At which biaxial strain in the (0001) plane does the strain normal to the plane of AlGaSbAs (R3m) come to -0.92 %, within 0.10 %? I answered this with PET-OMat-S calculations in UPET. The settings are limited to -2, -1, +1 and +2 %, so any run has to use one of them.

At +1 %, the first run gave -0.46 %. The current value is too high. A crystal that is stretched in a plane usually gets thinner across it, so I chose +2 % as the next setting. It gave -0.88 %. Since this lies within the tolerance, no further runs were needed. The search took two runs in total.